### The formation energy of crystals of space group P2_1 that contain silicon: looking for a target value

Which of 8 crystals of space group P2_1 that contain silicon has a formation energy of -0.655 eV/atom, within 0.080 eV/atom? To find out, the formation energy was calculated for one candidate after another with MACE-MPA-0+D3(BJ) in MACE 0.3.16.

The following table lists the known mean atomic mass of each candidate.

| candidate | mean atomic mass (u) |
|---|---|
| CaLiSiHO4 | 17.5 |
| SiGeO4 | 27.5 |
| NaCaSiHO4 | 19.5 |
| NiRuSi2 | 54.0 |
| CoIrSi2 | 76.8 |
| Co2SiGe | 54.6 |
| SiGeSn2O8 | 38.8 |
| SiGeN2O | 28.9 |

In earlier results for crystals of space group P2_1 that contain silicon, the mean atomic mass and the formation energy mostly rise together, with a higher mean atomic mass going with a higher formation energy, and this guided the choice.

The calculation for SiGeSn2O8, the first candidate, gives -2.093 eV/atom. Since the result is too low, I moved to CoIrSi2, whose mean atomic mass is higher at 76.8 u, and this gives -0.715 eV/atom. This is within the tolerance, so this crystal is the one that was being looked for.